## Finding the strain along [0001] under uniaxial stress at which Zn (hcp) reaches a target density

To locate the strain along [0001] under uniaxial stress at which Zn (hcp) attains a density of 7.57 g/cm³ within 0.01 g/cm³, we performed PBEsol calculations in the unnamed code at several settings. Within the present set of calculations, the setting can take only the values -2, -1, 0, +1 and +2 %, and values in between are not accessible.

The search opens with a run at 0 %, which gives 7.68 g/cm³. As the current result is too high and stretching a crystal usually lowers its density, the search continues on the side this indicates, with +2 %. That run gives 7.55 g/cm³.

Because the runs at 0 % and +2 % fall on either side of the target, the next calculation is placed at +1 %, between them, and yields 7.61 g/cm³. No available setting meets the tolerance. The target of 7.57 g/cm³ lies between the results for the neighbouring settings +1 % and +2 %, but neither comes close enough. The closer of the two is +2 %, with 7.55 g/cm³, and a straight line between the two results reaches the target at about +1.7 %.